Choosing the strain along [001] under uniaxial stress for a target band gap in AlIn5P6 (Cm)

We want to know at what strain along [001] under uniaxial stress the band gap of AlIn5P6 (Cm) comes to 1.326 eV, give or take 0.009 eV. To find out, we run r2SCAN+D3(BJ) in VASP 6.6.1. We did not relax the structures with the same method. They had already been relaxed with r2SCAN. The settings we are able to run are -1.5, 0, +1.5 and +3 %, and no others.

The first run, at 0 %, gives 1.390 eV. Too high so far. To see which way the value moves, we try −1.5 % and get 1.426 eV. Drawing a straight line through the last two results, the target lies near +2.7 %. The nearest available setting, +3 %, gives 1.253 eV. A linear estimate from the last two runs points to about +1.1 %. We take +1.5 %, the closest available setting, and get 1.325 eV. This is within the tolerance of the target, so the search stops here.